The aim is to find, among 11 crystals that contain indium, a crystal whose volume per atom is 26.20 Å³ to within 0.60 Å³. The volume per atom was computed with PBE in GPAW, one candidate at a time.

The following table gives the known mean atomic mass of each candidate.

| candidate | structure | mean atomic mass (u) |
|---|---|---|
| GaInCu2Se4 | I-4 | 78.4 |
| Al2In2SbAs2P | Pm | 73.3 |
| InBP2 | P3m1 | 46.9 |
| InGe2BiP4 | I-4 | 74.1 |
| GaIn2Sb2As | Pm | 103.0 |
| In3SbAsP | Pm | 95.4 |
| ScInBiN | P3m1 | 95.7 |
| ScInN2 | P-3m1 | 46.9 |
| InCu6Sn | P4/mmm | 76.9 |
| GaIn2As3 | Cc | 87.4 |
| InCd | Cmmm | 113.6 |

Among crystals that contain indium, a higher mean atomic mass mostly goes with a larger volume per atom, according to earlier results. This guides which candidate to try next.

For the first candidate, GaInCu2Se4, the calculation yields a volume per atom of 24.10 Å³.

The value lies below the target. A crystal with a higher mean atomic mass is therefore next: In3SbAsP, whose mean atomic mass is 95.4 u. It gives 30.45 Å³.

A straight line through the last two results puts the target at a mean atomic mass of about 84.0 u. Of the candidates left, GaIn2As3 comes nearest (87.4 u), and it gives 27.49 Å³.

Taken together, the results so far and the rule that guided the search place the wanted crystal at a mean atomic mass between 78.4 u and 87.4 u. None of the candidates not yet computed falls within this interval, so the search ends here. The closest result was obtained for GaIn2As3, at 27.49 Å³.